Pressure required for a target density in Na (diamond)

This record addresses the following question: at which pressure does the density of Na (diamond) reach 1.60 g/cm³, within 0.04 g/cm³? The answer is determined by calculations with PBE in the unnamed code. Calculations are available only at the following settings: 0, 0.3, 0.7, 3, 5, 7.5 and 10 GPa.

At 3 GPa, the initial calculation yields 1.11 g/cm³. As pressure raises the density, and the value obtained so far was too low, the search continued with 10 GPa. The result was 1.59 g/cm³. This value lies within the tolerance of the target, and the search stops after two runs.